The question in this section is which of 12 crystals of space group P4/mmm has an elastic constant C12 of 245 GPa, to within 4 GPa. The elastic constant C12 was calculated one candidate at a time with r2SCAN in the unnamed plane-wave code. The table below lists the formation energy of each candidate, taken from earlier calculations.

| candidate | formation energy (eV/atom) |
|---|---|
| ZrHfSiB | -0.43 |
| BaSrPCl | -1.88 |
| Al5Co4Pt | -0.62 |
| HfVB2 | -0.34 |
| Ta3Nb | 0.01 |
| Mg2ZnCdO4 | -2.06 |
| Cu2PtW | 0.33 |
| Ti2RuMo | -0.45 |
| SrSn2PbO6 | -2.00 |
| Na2TaNbO6 | -2.79 |
| Ti2Al5Mo | -0.37 |
| TiAlC2 | -0.21 |

Earlier results for crystals of space group P4/mmm show that those with a higher formation energy mostly have a higher elastic constant C12, and this was used to guide the choice of candidates.

First, SrSn2PbO6 was calculated, and the result is 97 GPa. The value is below the target, so the next candidate has a higher formation energy. This is Cu2PtW (0.33 eV/atom), which gives 244 GPa. This is close enough to 245 GPa to meet the tolerance, so this crystal is the one that was wanted.